Matching a required mean nearest-neighbour distance among crystals that contain ruthenium

One at a time, candidates from 15 crystals that contain ruthenium are calculated with SevenNet-l3i5 in SevenNet 0.13.0 until one shows a mean nearest-neighbour distance of 2.02 Å, within 0.03 Å.

For all candidates, the mean atomic mass is known beforehand. It is listed below.

| candidate | structure | mean atomic mass (u) |
|---|---|---|
| Al8Cu2PtRu | C2 | 53 |
| GdNiRuSi2 | I-4m2 | 75 |
| NiRuSi2 | P4/mmm | 54 |
| Ce2AlRuO6 | P4/mmm | 50 |
| AlRuBi2O6 | P4/mmm | 64 |
| FeRuS4 | P2/m | 48 |
| Ru3O4 | Fd-3m | 52 |
| Sc2FeRuO6 | C2/m | 34 |
| Zr2RuN3 | P-3m1 | 54 |
| Ru6GePb | P-6m2 | 111 |
| Sr2CaRu3O9 | P4/mmm | 44 |
| RuMo7 | Im-3m | 97 |
| NbRuN2 | P-6 | 55 |
| Zn2Co2Ru2SiGe | P-4m2 | 69 |
| NbAgRu2 | Heusler | 101 |

Previous results for crystals that contain ruthenium show mean atomic mass and mean nearest-neighbour distance rising mostly together, those with a higher mean atomic mass having a larger mean nearest-neighbour distance. This guides the selection.

Ru6GePb is taken first, with a result of 2.70 Å.

To bring the value down, a crystal with a lower mean atomic mass is needed. NbRuN2, with 55 u, gives 2.04 Å.

This crystal meets the target, and the search ends after two runs.